# Choosing among crystals that contain selenium by their minimum direct gaps

Problem: find a crystal among 10 crystals that contain selenium with a minimum direct gap of 1.290 eV, within 0.080 eV. Method: calculate the minimum direct gap with PBE+SOC in VASP 6.6.1, candidate by candidate. The structures used here come from an earlier relaxation with PBEsol. We already know the mean atomic mass of each candidate. The values are these:

```
candidate          mean atomic mass (u)
BaPb3Se2S2 (R-3m)                 122.6
Be4CdSe4S (Imm2)                   49.6
Mg2Sn2SeS3 (Cm)                    57.6
Sr4SeS3 (Pm-3m)                    65.7
HgSe (P3_121)                     139.8
Be4HgSe4S (Imm2)                   58.5
Sn2PbSe2S (P-3m1)                 105.8
ZnSe (wurtzite)                    72.2
Cd2Sn2SeS3 (Cm)                    79.7
CaPb3Se2S2 (R-3m)                 110.5
```

In crystals that contain selenium, as earlier results show, the minimum direct gap is mostly smaller where the mean atomic mass is higher. This points to which candidate to take.

For the first candidate, Be4CdSe4S, the calculation gives 2.335 eV.

The value exceeds the target, which points to a crystal with a higher mean atomic mass. Cd2Sn2SeS3 has 79.7 u, and its calculation gives 0.590 eV.

A straight line through the last two results puts the target at a mean atomic mass of about 67.6 u. Among the remaining candidates, Sr4SeS3 comes nearest, with 65.7 u, and gives 2.264 eV.

A linear estimate based on the last two results points to a mean atomic mass of about 73.8 u. We take ZnSe, whose mean atomic mass of 72.2 u is closest among those left, and get 1.287 eV.

Its value matches the target of 1.290 eV within the tolerance, and the search stops after four runs.